Search for a given net spin moment per atom among crystals that contain rhenium

The question addressed here is which of 12 crystals that contain rhenium has a net spin moment per atom of 0.321 μB, within 0.030 μB. The net spin moment per atom is calculated for one candidate at a time with PBE in VASP.

The mean nearest-neighbour distances of the candidates are known from previous calculations and are given below.

| candidate | structure | mean nearest-neighbour distance (Å) |
|---|---|---|
| Sr2MgReO6 | Fm-3m | 2.12 |
| La3Re2O10 | C2/m | 2.04 |
| Sr2MgReS6 | I4/m | 2.52 |
| CrReO4 | Immm | 1.93 |
| Mn3In4Ni8Re | Pm-3m | 2.61 |
| Ba2ZnReO6 | Fm-3m | 2.16 |
| K2ReCl2F4 | P4/mmm | 2.49 |
| Fe2Re | P6_3/mmc | 2.43 |
| FeCuRe2 | Pmm2 | 2.63 |
| FeNiPtRe | Pmmm | 2.59 |
| Cs2ReCl6 | Fm-3m | 2.69 |
| K2ReBr3Cl3 | R3m | 2.70 |

Earlier results for crystals that contain rhenium show that those with a larger mean nearest-neighbour distance mostly have a larger net spin moment per atom, and this tendency guides the choice of candidates.

1. Starting with Sr2MgReS6, the calculated net spin moment per atom amounts to 0.079 μB.
2. The value lies below the target. The next candidate is therefore K2ReBr3Cl3, with a larger mean nearest-neighbour distance of 2.70 Å, and its calculation yields 0.333 μB.

This crystal is therefore the one sought, and the search concludes.